We look for the shear strain between [1-100] and [11-20] at which AlGaSbAs (R3m) has a band gap of 0.301 eV, within 0.010 eV. All runs use PBE+D3(BJ) in CP2K. Only the settings 0, +1.5, +3 and +4.5 % are available for runs.

At +4.5 %, the first run gives 0.168 eV. Result of the first run: too low, at the end of the range of settings. The search therefore continues on the one remaining side, with +1.5 %, which gives 0.303 eV. The target, 0.301 eV, is met within tolerance. Search complete. By interpolation, the value would be exactly 0.301 eV at about +1.54 %.